**Search over biaxial strain in the (001) plane for a target band gap of AlGa2As3 (Imm2)**

For AlGa2As3 (Imm2), the question was at which biaxial strain in the (001) plane its band gap would equal 1.616 eV, within 0.010 eV. It was answered with HSE06@PBE calculations run in GPAW. The crystal structures had been relaxed with PBEsol before these calculations. Only -0.8, 0, +0.8 and +1.6 % were available as settings for the runs.

The starting point was +1.6 %, where the value came out as 1.362 eV.
Because the first run had already used an extreme setting and its value was too low, the search could only move in one direction. The next run used +0.8 %, which gave 1.490 eV.
A linear estimate from the last two runs put the target at about +0.01 %, so the next run was at 0 %, the closest setting available. It gave 1.619 eV.
This met the target within the tolerance. In all, three runs were made.